Screening films that contain oxygen for a target ionisation energy

This search looks among 15 films that contain oxygen for an ionisation energy of 7.16 eV within 0.10 eV. Candidates are taken one by one, and each is calculated with r2SCAN in the unnamed code.

The mean nearest-neighbour distance of each candidate is known from earlier calculations and is listed in the table below.

```
candidate        crystal structure                    film  mean nearest-neighbour distance (Å)
KClO3(11-20)                   R3m                  11.4 Å                               1.7511
KSrCO3F(11-20)               P-6m2                  13.1 Å                               1.8239
ThSiO4(110)                      –  13 Å, O at the surface                               1.7540
Hf2N2O(100)                   C2/m                   4.4 Å                               2.0332
YVO4(101)                   I4_1/a                  13.7 Å                               1.8050
CdSn2O3(100)                  C2/m                  13.7 Å                               2.1309
Sr3SiO(001)                   Pnma                  10.6 Å                               2.6361
LaRhO3(001)                   Pnma                  10.9 Å                               2.0901
LaTaSiGeO8(100)              I-4m2                   3.5 Å                               1.7649
Al3GaO6(11-20)                 R-3                   7.3 Å                               1.7711
CaWO4(101)                  I4_1/a                   9.5 Å                               1.8748
NbVO5(010)                      Cm                   3.7 Å                               1.7360
GaBiO3(001)                   Pcca                  19.8 Å                               1.9031
Ga2O3(001)                    C2/m                  11.3 Å                               1.8426
HfGeO4(101)                 I4_1/a                  13.2 Å                               1.8174
```

We can use a trend from earlier results for films that contain oxygen: those with a larger mean nearest-neighbour distance mostly show a lower ionisation energy. First, HfGeO4(101) is calculated, with a result of 6.46 eV. The value is too low. NbVO5(010), whose mean nearest-neighbour distance is smaller at 1.7360 Å, comes next and gives 7.15 eV. The result is within the tolerance, so this is the crystal we were looking for.